This search looks for the biaxial strain in the (001) plane that gives MgZnCd2Se4 (I-4) an in-plane stress of -0.678 GPa, with a tolerance of 0.100 GPa. All runs use PET-OMat-S in UPET. The available settings are limited to -2.4, -1.2, +1.2 and +2.4 %.

A first calculation at +1.2 % yields 0.605 GPa. So far the value was too high. The next setting, -2.4 %, lies on the side indicated by the fact that more stretching needs more tensile stress. Its result was -1.319 GPa. By a straight line through the two latest values, the target lies at about -1.2 %. At -1.2 %, the nearest setting, the result is -0.639 GPa. This is within the tolerance. The search ends after three runs.